The task is to find which of 10 crystals that contain hafnium has a mean nearest-neighbour distance of 2.404 Å, within 0.030 Å. The mean nearest-neighbour distance is computed with PBEsol in VASP, one candidate at a time.

The mean atomic mass is already known for every candidate and is listed below.

| candidate | mean atomic mass (u) |
|---|---|
| Hf2Nb2Mo2C5 (Cm) | 72 |
| SrHfSi3O9 (P-6c2) | 35 |
| HfNb2VO8 (P2/m) | 45 |
| ScHfGaAu (F-43m) | 123 |
| HfO2 (Pnma) | 70 |
| Zr2Hf3NO4 (R3m) | 80 |
| CaHfPt10 (P6/mmm) | 181 |
| Hf2RuC (P6_3/mmc) | 118 |
| BaHfNiO4 (I4mm) | 63 |
| Ca2HfSnO6 (P4/mmm) | 47 |

For crystals that contain hafnium, previous results indicate that the mean nearest-neighbour distance mostly rises with the mean atomic mass: a higher mean atomic mass tends to mean a larger mean nearest-neighbour distance. The choice of candidate follows this trend.

Run 1: Hf2Nb2Mo2C5, giving 2.117 Å.

Since the value is too low, the next choice is Hf2RuC, whose mean atomic mass of 118 u is higher. It yields 2.385 Å.

This crystal meets the target of 2.404 Å within the tolerance, so it is the one we were looking for, found after two runs.